Tuning the density of Sc2AlInO6 (R3) by biaxial strain in the (0001) plane

The question is which biaxial strain in the (0001) plane brings the density of Sc2AlInO6 (R3) to 4.866 g/cm³, within 0.010 g/cm³. It is answered by r2SCAN calculations carried out with VASP. Runs are available at -2, -1, 0, +1 and +2 % and at no intermediate or further settings.

The first run, at 0 %, gives 4.918 g/cm³. It is known that stretching a crystal usually lowers its density. With the current value too high, this points to +2 % as the next setting. The run gave 4.805 g/cm³.

The straight line through the two most recent results crosses the target at about +0.9 %. At +1 %, the nearest setting available, the result is 4.861 g/cm³. With 4.861 g/cm³ at +1 %, the target is met after three runs.